**Finding the strain along [0001] under uniaxial stress that gives K2SeO (P6_3mc) a chosen band gap**

The task was to set the strain along [0001] under uniaxial stress so that K2SeO (P6_3mc) had a band gap of 0.81 eV, within 0.01 eV. Calculations with LDA in VASP answered it. The answer had to come from runs at -1.6, -0.8, 0, +0.8 and +1.6 %. Those were the only settings allowed.

We started at 0 %. The result was 0.76 eV. That was too low. One run did not show which way to go, so we tried −0.8 %. It gave 0.79 eV. The linear estimate from the last two runs was about −1.33 %. The nearest setting we could use was −1.6 %. There the value was 0.81 eV. That met the tolerance. The search was over after three runs.